# Matching a required mean nearest-neighbour distance within crystals that contain strontium

This memo covers a search through 14 crystals that contain strontium for a mean nearest-neighbour distance of 2.2462 Å, with a tolerance of 0.0300 Å. I run SevenNet-l3i5 calculations in SevenNet 0.13.0 on one candidate at a time. The table below gives the known mean atomic mass of each candidate.

```
candidate	mean atomic mass (u)
SrTiO3 (Amm2)	37
Sr3V2O7 (I4/mmm)	40
Sr3ZnFe2O6 (P4/mmm)	45
Sr2ZrHfO6 (P4/mcc)	54
BaSr5GaBiO2 (P4/mmm)	89
BaSrTiNbO6 (F-43m)	46
Sr2ZrHfO6 (Amm2)	54
Sr2AlGaGe2 (Pmm2)	70
BaSrRu2O6 (Fm-3m)	52
Sr2ZrRuO6 (I4/m)	46
CsSrFe4As4 (C2/m)	74
BaSr2Ti3O9 (P-3m1)	40
Ba2SrHf3O9 (Cmmm)	69
SrZrO3 (P4/mbm)	45
```

For crystals that contain strontium, earlier results link a higher mean atomic mass to a larger mean nearest-neighbour distance in most cases. That guided which candidate I took.

The first candidate is SrTiO3, with a mean nearest-neighbour distance of 2.0625 Å.

That is too low, so the next candidate should have a higher mean atomic mass. I chose BaSrTiNbO6, whose mean atomic mass is 46 u. It gives 2.1868 Å.

The straight line through the last two results meets the target near a mean atomic mass of 50 u, so I ran BaSrRu2O6, whose mean atomic mass of 52 u is the closest left. It gives 2.1803 Å.

The rule of thumb fails for BaSrRu2O6, whose result is further from the target. I note that mean atomic mass is not decisive and go on. Since the result is below the target, I picked a crystal with a higher mean atomic mass: Sr2ZrHfO6 (P4/mcc), at 54 u. It gives 2.1996 Å.

The value lies below the target, which points to a higher mean atomic mass. The next candidate is Ba2SrHf3O9, with 69 u, and it yields 2.2571 Å.

The result meets the target value 2.2462 Å, so this is the crystal I was looking for.